# Searching crystals of space group Cm for a given band gap

Question: which of 12 crystals of space group Cm has a band gap of 1.60 eV, within 0.04 eV? The band gap is calculated with LDA in CP2K, one candidate at a time. The crystal structures were relaxed beforehand with PBEsol. Each candidate's mean atomic mass, known in advance, is given below.

```
candidate     mean atomic mass (u)
Al3In3As5P                      69
ScAlN2                          25
La2Ga11In                       83
Al2Ga3Sb4As                     83
Sc5GaInN7                       36
Al2Ga3Sb3As2                    78
Sc4AlGaIn2N8                    39
Ni8Si5Ge3                       52
MnCdSeS                         70
GaInSb2                        107
Ga4InAs2P3                      64
Al2In2AsN3                      50
```

Earlier results for crystals of space group Cm show that those with a higher mean atomic mass mostly have a smaller band gap. This guides the choice.

1. Starting with Al2Ga3Sb4As, the calculation gives 0.37 eV.
2. To raise the result, the next crystal has a lower mean atomic mass: ScAlN2, 25 u, giving 1.62 eV.

The search is over: this is the crystal sought. Total: two runs.